At which pressure does TaVO5 (P2/m) reach a minimum direct gap of 1.029 eV, within 0.006 eV? We settle this with PBEsol calculations done in VASP. The available settings are 0, 2.5, 5 and 10 GPa, and any answer must come from this list.

A first run at 2.5 GPa yields 1.015 eV. That is too low, and one run does not tell us which way to go, so we made a second run at 0 GPa. It gives 1.029 eV. This lies close enough to the target value of 1.029 eV, so no further runs are needed.